The task is to find the biaxial strain in the (001) plane at which KF (rock salt) has a minimum direct gap of 9.057 eV, to within 0.020 eV. The minimum direct gap is calculated with PBE0@PBE in GPAW 26.7.0. Before these calculations, the structures had been relaxed with r2SCAN. We are restricted to runs at 0, +0.8, +1.6 and +2.4 %.

We start at +0.8 %. The result is 9.096 eV.

Too high so far. To learn which way the value moves, we make a second run at +1.6 %, which gives 9.013 eV.

Since +0.8 % and +1.6 % are neighbouring settings whose results enclose the target of 9.057 eV, and neither result falls within the tolerance, no available setting meets the target. We report +0.8 %, which comes closest with 9.096 eV. A straight line between the two results puts the target at about +1.18 %.